Exercise: at which pressure does the minimum direct gap of Na2PtO6 (R-3) reach 2.52 eV, within 0.02 eV? We answer this with calculations using GLLB-SC in GPAW. The crystal structures were relaxed beforehand with PBE. A calculation is possible at 0, 1.5, 3 and 6 GPa, but at no other setting.

Start with 0 GPa. The calculation returns 2.29 eV.

Since the first run sits at the end of the range and gives a value that is too low, only one direction is open. We try 1.5 GPa. This gives 2.41 eV.

Fit a straight line to the last two points. The target falls at about 2.9 GPa. So the next run is at 3 GPa. It gives 2.52 eV.

Done. The setting 3 GPa gives 2.52 eV, which meets the target of 2.52 eV.